### On the choice of pressure that gives SiO2 (P3_221) a desired band gap

We ask what pressure brings the band gap of SiO2 (P3_221) to 6.906 eV, allowing a deviation of 0.040 eV. The answer is sought through calculations with r2SCAN in the unnamed code. At our disposal are runs at the settings 0, 4, 8 and 12 GPa and at no others, and it is within this set that the answer has to be found.

A first calculation at 0 GPa yields 6.598 eV. The search began at an end of the available settings, where the result proved too low. With every remaining option on the opposite side, the natural next step was 8 GPa, and it produced 7.151 eV. A linear estimate from the last two results places the target at about 4.5 GPa, so the next run is made at 4 GPa, the closest setting available, and gives 6.908 eV. That is close enough to 6.906 eV, so no further run is needed.